**Dependence of the minimum direct gap of Ga2SeS (single layer) on biaxial strain in its plane**

The aim was to find the biaxial strain in its plane at which the minimum direct gap of Ga2SeS (single layer) reached 2.00 eV, within 0.02 eV. This was determined by calculations with PBE+D3(BJ) in Quantum ESPRESSO. These calculations were performed on structures relaxed in advance with PBEsol. Only the settings -2, -1, 0, +1 and +2 % were accessible to the calculations.

The search began at 0 %, where the result was 2.39 eV. Being too high, the result called for a second run, since one run alone did not indicate the direction. At -2 %, the value was 2.47 eV. The change had been in the wrong direction, so a run at +1 %, on the other side, followed and gave 2.22 eV. Since the last step had not gone far enough, the next run was made beyond it, at +2 %, yielding 2.00 eV. This met the target of 2.00 eV within the tolerance, and no further runs were made.